The question is which thickness of a film with (111) faces brings the electron affinity of CdF2 (fluorite) to 5.217 eV, within 0.004 eV. Calculations with PBE in VASP 6.6.1 answer it. The available settings are 9.5, 12.7, 15.8 and 19 Å. No others can be run.

The first run, at 19 Å, gives 5.260 eV.

The first setting lay at the edge of the range. The resulting value was too high. The search could only continue in one direction. It continued with 12.7 Å. The value there is 5.215 eV.

The result lies within the tolerance. No further runs are needed.